In this section I look for the pressure that brings the band gap of BaCaSeO (P4/mmm) to 3.10 eV, within 0.01 eV, with calculations done in GPAW at the HSE06@PBE level. The geometries were not relaxed as part of these calculations, but had been relaxed beforehand with PBE. Only the settings 0, 1.5, 3 and 4.5 GPa were available for the runs.

The search begins at 0 GPa, where the result is 3.25 eV. Run one used an end setting and came out too high. That leaves settings on one side only. Next is 3 GPa, which gives 3.15 eV. A linear estimate from the last two runs puts the target near 4.5 GPa, so I chose the nearest available setting, 4.5 GPa, where the result is 3.10 eV. Since this result lies within the tolerance, the search was complete after three runs.